I wanted to find the biaxial strain in the (0001) plane at which AlBiO3 (R3m) has a strain normal to the plane of −0.477 %, give or take 0.060 %, and used LDA in SIESTA to get there. Keep in mind that I can only compute at -2.4, -1.2, +1.2 and +2.4 %.

First I tried +1.2 %. That gives −0.363 %. So far the value is too high. We know that a crystal that is stretched in a plane usually gets thinner across it, so the next setting I tried was +2.4 %. It gave −0.678 %. So the search ends without a match. The neighbours +1.2 % and +2.4 % straddle −0.477 %, and neither is close enough. I would report +1.2 %, which gave −0.363 %, and note that a linear estimate places the target near +1.6 %.